Which strain along [11-20] under uniaxial stress gives AlN (wurtzite) a band gap of 4.03 eV within 0.01 eV? Runs with PBEsol in Quantum ESPRESSO answer this. Of all settings, only -0.75, 0, +0.75 and +1.5 % can be used for runs.

Run 1 at +1.5 %: 3.97 eV. Since the first run, at an extreme setting, fell short, the remaining candidates all lie on one side. 0 % gives 4.08 eV.

A straight line through the last two runs reaches the target at about +0.68 %. The nearest available setting, +0.75 %, gives 4.02 eV. The search is complete after three runs, as this result lies within tolerance.

All runs, in the order made:

| strain (%) | band gap (eV) |
|---|---|
| 1.5 | 3.97 |
| 0 | 4.08 |
| 0.75 | 4.02 |